The aim is to identify, among 15 crystals that contain gold, a crystal whose formation energy is −0.363 eV/atom to within 0.070 eV/atom. Candidates are calculated one after another with r2SCAN using the unnamed code. For reference, the mean nearest-neighbour distances of the candidates, taken from earlier calculations, are as follows.

| candidate | mean nearest-neighbour distance (Å) |
|---|---|
| LaAuO3 (R-3c) | 2.19 |
| TaAu (P4/mmm) | 2.89 |
| AuSn (NiAs type) | 2.84 |
| Au2Pd (I4/mmm) | 2.80 |
| ThAu2Si2 (I4/mmm) | 2.61 |
| AlInAu6 (P4/mmm) | 2.87 |
| InAu (NiAs type) | 2.83 |
| InAu2Sn (P-3m1) | 2.83 |
| AuPd (R-3m) | 2.83 |
| Ti2AlAuO6 (P4/mmm) | 2.02 |
| AuP2 (P2_1/c) | 2.27 |
| AgAu2 (I4/mmm) | 2.85 |
| InAu2 (I4/mmm) | 2.82 |
| CuAuPd4Sn2 (Pmmm) | 2.78 |
| Ti3Au (Pm-3n) | 2.62 |

For crystals that contain gold, earlier results indicate that mean nearest-neighbour distance and formation energy mostly rise together. Candidates with a larger mean nearest-neighbour distance are therefore expected to have a higher formation energy. Calculated first, Ti2AlAuO6 has a formation energy of −2.018 eV/atom. Since the result is below target, CuAuPd4Sn2 is chosen for its larger mean nearest-neighbour distance of 2.78 Å. It gives −0.332 eV/atom. As the result falls within the tolerance, this crystal is the one the search was for.